Exercise: which of 14 crystals of space group P4/m has an elastic constant C33 of 204.68 GPa, within 8.00 GPa? The elastic constant C33 is calculated with MACE-MPA-0 in MACE 0.3.16, one candidate at a time.

Start from formation energy, known for each candidate from earlier calculations.

| candidate | formation energy (eV/atom) |
|---|---|
| TaNbAg2O6 | -2.030 |
| Sr2ZrPbO6 | -2.610 |
| Sr2ZrNbO6 | -3.130 |
| CaMnB4C4 | 0.041 |
| LaNdB4C4 | -0.485 |
| ZrNbPb2O6 | -2.310 |
| Sr2HfNbO6 | -3.207 |
| LaScB4C4 | -0.385 |
| Na2TaNbO6 | -2.690 |
| Sr2HfTiO6 | -3.404 |
| HfCd2SnO6 | -2.029 |
| HfGe2SnO6 | -1.873 |
| CaTaB4C4 | -0.068 |
| Fe5CuRh4 | 0.013 |

Earlier results for crystals of space group P4/m show that a higher formation energy mostly goes with a lower elastic constant C33. This guides the choice.

The first candidate is Sr2ZrNbO6, with an elastic constant C33 of 321.36 GPa.

The result is above the target, so we move to a higher formation energy and take HfGe2SnO6, at -1.873 eV/atom. Result: 339.59 GPa.

The result for HfGe2SnO6 moved away from the target, against the rule of thumb, so formation energy is not all that counts. The search goes on. Since the value is too high, CaMnB4C4 follows, its formation energy being higher at 0.041 eV/atom. It yields 155.64 GPa.

Linear estimate from the last two results: a formation energy of about -0.469 eV/atom. The closest remaining candidate is LaNdB4C4, at -0.485 eV/atom. It gives 241.48 GPa.

A straight line through the last two results puts the target at a formation energy of about -0.260 eV/atom. Of the crystals left, LaScB4C4 comes nearest (-0.385 eV/atom), and it gives 227.88 GPa.

This is too high, so a crystal with a higher formation energy comes next: Fe5CuRh4, with a formation energy of 0.013 eV/atom. It gives 200.22 GPa.

The search ends here: this crystal is the one sought, after six runs.